### Finding the strain along [010] under uniaxial stress that gives Ta3VN4O4 (Cm) a chosen uniaxial stress

Which strain along [010] under uniaxial stress gives Ta3VN4O4 (Cm) a uniaxial stress of −8.246 GPa, within 0.800 GPa? We answer this with PBEsol calculations in Quantum ESPRESSO 7.5. We treat the settings as a discrete list: -3, -1.5, +1.5 and +3 %. A run at any value outside this list is not possible.

We begin at −1.5 %, which gives −3.973 GPa.

The value so far is too high. Since more stretching needs more tensile stress, we move to −3 %, which gives −7.822 GPa. This hits the target. The answer is −3 %, with −7.822 GPa.